This problem asks for the biaxial strain in the (001) plane that brings the density of Fe2CoPd (P4/mmm) to 9.610 g/cm³, within 0.005 g/cm³. Each run is a PBEsol calculation in VASP. The settings for which runs can be made are limited to -1.5, -1, -0.5 and 0 %. Values between or beyond these cannot be calculated.

The initial calculation at 0 % yields 9.512 g/cm³. The current value is too low. It is known that stretching a crystal usually lowers its density, so the search continues with -1 %, which yields 9.579 g/cm³. Taking the last two runs and assuming a straight line, the target is expected near -1.46 %. The nearest possible setting is -1.5 %, and it gives 9.609 g/cm³. This lies within the tolerance of the target value, and no further runs are needed.